Search over biaxial strain in the (10-10) plane for a target density of LuYAl2O6 (P-3m1)

At which biaxial strain in the (10-10) plane does the density of LuYAl2O6 (P-3m1) come to 5.87 g/cm³? The tolerance is 0.01 g/cm³. Runs are done with PBEsol in VASP. The choice is limited to -2, -1, 0, +1 and +2 %. Runs at other settings are not possible.

The first run is at 0 %. It gives 5.98 g/cm³. The result is too high. From physics, stretching a crystal usually lowers its density. That points to +1 % as the next setting. +1 % gives 5.93 g/cm³. The last two points on a straight line give about +2.2 % for the target. The run goes to +2 %, the nearest option, and gives 5.87 g/cm³. This is within the tolerance. The search ends here.

The table below gives every run described above, in order.

<table>
<tr><th>strain (%)</th><th>density (g/cm³)</th></tr>
<tr><td>0</td><td>5.98</td></tr>
<tr><td>1</td><td>5.93</td></tr>
<tr><td>2</td><td>5.87</td></tr>
</table>